## Search over pressure for a target lattice parameter a in SnBi2Sb2Te7 (P-3m1)

At which pressure does the lattice parameter a of SnBi2Sb2Te7 (P-3m1) come to 4.3368 Å, to within 0.0020 Å? Calculations with PBE+D3(BJ) in VASP are used to answer this. Calculations are available only at the following settings: 0, 0.5, 1 and 1.5 GPa.

The first run, at 1.5 GPa, gives 4.3093 Å. So far the result is too low. It is known that pressure usually shortens the lattice parameters. The search therefore moves to 1 GPa, which yields 4.3232 Å.

The straight line defined by the last two runs meets the target at approximately 0.51 GPa. The next run is therefore made at 0.5 GPa, the nearest available setting, giving 4.3371 Å. This value meets the target of 4.3368 Å within the tolerance, which concludes the search.